## Search for the pressure at which GaAlSb2 (P-4m2) reaches a set lattice parameter c

I want to find the pressure at which GaAlSb2 (P-4m2) has a lattice parameter c of 6.13 Å, within 0.01 Å. For this, I run PBE calculations in GPAW 26.7.0. I can run the calculations only at the following settings: 0, 1, 2 and 4 GPa.

Run 1 is at 0 GPa. It gives 6.20 Å. The result so far is too high. Since pressure usually shortens the lattice parameters, I move to 1 GPa, which gives 6.16 Å. A straight line through the last two runs reaches the target at about 1.8 GPa. The nearest available setting is 2 GPa, which gives 6.13 Å. The run at 2 GPa, with 6.13 Å, meets the target of 6.13 Å. The search is finished after three runs.